Goal: find a crystal among 11 crystals of the CdI2 type with a Fermi velocity of 7.840 ×10⁵ m/s ± 0.100 ×10⁵ m/s. Each candidate gets its own rev-vdW-DF2 run in CP2K 2026.2.

For reference, the mean atomic mass of each candidate, known beforehand:

| candidate | mean atomic mass (u) |
|---|---|
| VS2 | 38 |
| Ta2C | 125 |
| NiTe2 | 105 |
| TaSe2 | 113 |
| GeSe2 | 77 |
| NbW2 | 154 |
| NbSe2 | 84 |
| NbO2 | 42 |
| TiS2 | 37 |
| IrTe2 | 149 |
| PtTe2 | 150 |

Earlier results for crystals of the CdI2 type show that those with a higher mean atomic mass mostly have a higher Fermi velocity as well. That guides which candidate to try.

Starting with NbSe2, the calculated Fermi velocity is 4.685 ×10⁵ m/s. Too low. Going to a higher mean atomic mass, I picked NbW2 (154 u), which gives 7.897 ×10⁵ m/s. This crystal fits the target of 7.840 ×10⁵ m/s. The search ends here.